Finding the share of Rh replaced by Sb that gives Rh3Se8 (R-3) a chosen volume per atom

The aim is to find the share of Rh replaced by Sb that brings the volume per atom of Rh3Se8 (R-3) to 23.2 Å³, to within 0.3 Å³. Calculations use PBEsol in VASP. Any run has to use one of 0, 33.3, 66.7 and 100 %.

The first run, at 100 %, gives 25.9 Å³. Since the opening run used a limiting setting and its value was too high, only one side is left to try. Running 33.3 % next gives 21.0 Å³. Drawing a straight line through the last two points puts the target near 63 %. We run the closest available setting, 66.7 %, and get 23.3 Å³. Since this falls within the tolerance, no further run is needed.